**Setting the minimum direct gap of Zr3Hf2S10 (single layer) by biaxial strain in its plane**

This search uses PBE in GPAW to find out at which biaxial strain in its plane the minimum direct gap of Zr3Hf2S10 (single layer) comes to 1.206 eV, within 0.030 eV. The available settings are limited to -2.4, -1.2, 0, +1.2 and +2.4 %.

At -2.4 %, the first result is 0.934 eV.

Run one used an extreme setting, and its value was too low. That leaves settings on one side only, and 0 % comes next, giving 1.220 eV. That is within tolerance of the target, so the search stops here after two runs.